The target is an elastic constant C11 of 260.3 GPa, with a tolerance of 10.0 GPa. There are 9 crystals of four elements to choose from. We calculate them one at a time, with PET-OMat-S in UPET. The next table shows one known value per candidate. It is the mean nearest-neighbour distance, taken from earlier calculations.

| candidate | structure | mean nearest-neighbour distance (Å) |
|---|---|---|
| FeNi3PdPt3 | P-4m2 | 2.596 |
| NaGa2CuTe4 | I-42m | 2.680 |
| MgZn3Cd2O6 | P3m1 | 2.026 |
| ZrCo6SiGe5 | P6mm | 2.443 |
| MnGaPtRu | F-43m | 2.641 |
| CrW3CN3 | P3m1 | 2.147 |
| Ba2Pd4Bi3P | P4mm | 2.842 |
| Ga3InSb2As2 | P3m1 | 2.600 |
| Mn5HgTe4Se2 | P3m1 | 2.664 |

Earlier results for crystals of four elements show a trend. Those with a larger mean nearest-neighbour distance mostly have a lower elastic constant C11. We use this to guide our choice.

Let us begin with NaGa2CuTe4. Its elastic constant C11 is 44.3 GPa. This result is too low. So we pick a crystal with a smaller mean nearest-neighbour distance. We choose ZrCo6SiGe5, whose mean nearest-neighbour distance is 2.443 Å. It gives 294.9 GPa. The target is lower than this. We move to a crystal with a larger mean nearest-neighbour distance. That is Ga3InSb2As2, at 2.600 Å. The result is 87.5 GPa. The target is higher than this. We move to a crystal with a smaller mean nearest-neighbour distance. That is FeNi3PdPt3, at 2.596 Å. The result is 256.2 GPa. Here we have found the crystal we were looking for. No more candidates need checking.